The aim was to find the share of N replaced by P at which the lattice parameter a of Sc2AlGa3N6 (P31m) reached 5.702 Å, within 0.060 Å. This was answered with PBEsol calculations in VASP. Runs were possible only at the following settings: 0, 16.7, 50, 83.3 and 100 %.

The first run, at 16.7 %, gave 5.871 Å. The value was too high. With only one run, the direction was unknown, so a second run followed at 50 %, giving 6.249 Å. A linear estimate from the last two runs put the target at about 2 %. The run was made at 0 %, the nearest available, and gave 5.709 Å. The value lay within the tolerance, which ended the search.